The aim is to find the strain along [001] under uniaxial stress at which the maximum atomic spin moment of MnFe2 (C2/m) reaches 1.50 μB, within 0.01 μB. Calculations with PBEsol in GPAW 26.7.0 answer this. Runs could be carried out at -2.4, -1.2, 0, +1.2 and +2.4 % and at no other setting.

The first run, at 0 %, gives 1.42 μB. The value falls short of the target. A second setting, −1.2 %, is tried to see how the result responds. It gives 1.38 μB. A linear estimate puts the target at roughly +2.4 %. The nearest setting, +2.4 %, gives 1.50 μB. This result lies within the tolerance, so the search ends here.